## Finding the right biaxial strain in the (0001) plane for the density of VSbSe4 (P6_3/mmc)

To find the biaxial strain in the (0001) plane at which VSbSe4 (P6_3/mmc) has a density of 6.247 g/cm³ (within 0.010 g/cm³), I did a series of PBE+D3(BJ) runs with VASP 6.6.1. Bear in mind that the only settings available for runs are -3.6, -2.4, -1.2 and 0 %.

I started at 0 %, which gave 6.132 g/cm³. Because stretching a crystal usually lowers its density, a value that is too low tells you which side of the range to search. I therefore went to −2.4 % and got 6.253 g/cm³. That falls within the tolerance, so no further runs were needed. Exactly 6.247 g/cm³ would, by interpolation between the runs, correspond to about −2.28 %.